We ask what share of Ni replaced by Al brings the lattice parameter a of BaNiO2 (Cmcm) to 5.761 Å, allowing a deviation of 0.004 Å. The answer is sought through calculations with r2SCAN+rVV10 in the unnamed plane-wave code. It should be kept in mind that the available settings are restricted to 0, 6.25, 12.5 and 25 %, and no calculation can be performed between or beyond them.

A first calculation at 0 % yields 5.670 Å.

The search began at an end of the available settings, where the result proved too low. With every remaining option on the opposite side, the natural next step was 12.5 %, and it produced 5.711 Å.

A straight line through the last two runs reaches the target at about 27.7 %. The nearest available setting is 25 %, which gives 5.760 Å.

That is close enough to 5.761 Å, so no further run is needed.